Tuning the band gap of LiAgF2 (I-42d) by thickness of a film with (110) faces

Target: a band gap of 2.364 eV for LiAgF2 (I-42d), within 0.050 eV. Calculations with PBE in VASP search over thickness of a film with (110) faces. Available settings for runs: 3.7, 5.5, 7.3 and 9.2 Å, and none in between.

Run one: 3.7 Å, with 2.917 eV. The first run used the extreme setting and gave a value that is too high, so only settings on one side remain. The next is 5.5 Å, which gives 2.362 eV. The result lies within tolerance, and the search is complete after two runs.